Finding the share of Hg replaced by Zn at which Hg3Te2S (P3m1) reaches a target density

The question: at which share of Hg replaced by Zn does the density of Hg3Te2S (P3m1) reach 7.1 g/cm³, within 0.1 g/cm³? We answer it with PET-OMat-S calculations in UPET. Runs are possible only at 0, 11.1, 44.4, 77.8 and 100 %.

The search begins at 77.8 %, where the value is 5.7 g/cm³. That is below the target. A single run cannot tell the direction, so we also try 100 %. It gives 5.1 g/cm³. The linear estimate from the last two runs is about 26 %. We take 11.1 %, the closest available setting. The result is 7.1 g/cm³. This is within the tolerance. The search ends after three runs.